Among 12 crystals of space group Immm, the task is to identify a crystal whose transverse speed of sound equals 2.3 km/s within 0.1 km/s. Each candidate in turn is calculated with r2SCAN in VASP 6.6.1. Earlier calculations give the volume per atom for each candidate, as shown in the following table.

| candidate | volume per atom (Å³) |
|---|---|
| AlIn2N3 | 11.284 |
| Sc4InN5 | 11.719 |
| Y2Se3 | 29.382 |
| Y2AlN3 | 12.732 |
| Sr2CuO3 | 14.549 |
| Mg5Se4S | 19.811 |
| Sr3As2 | 40.450 |
| Ba5Se4S | 35.953 |
| CaMg3H8 | 11.303 |
| Sc2AlN3 | 10.477 |
| Si2GeSnO8 | 9.234 |
| Ni2Mo | 12.051 |

The choice was guided by a trend seen in earlier results for crystals of space group Immm, namely that a larger volume per atom mostly comes with a lower transverse speed of sound. The first candidate is AlIn2N3, and its transverse speed of sound comes out as 4.1 km/s. With the result too high, Y2Se3 is chosen next for its larger volume per atom of 29.382 Å³. It gives 2.4 km/s. This value meets the target within the tolerance, so this crystal is the one being looked for.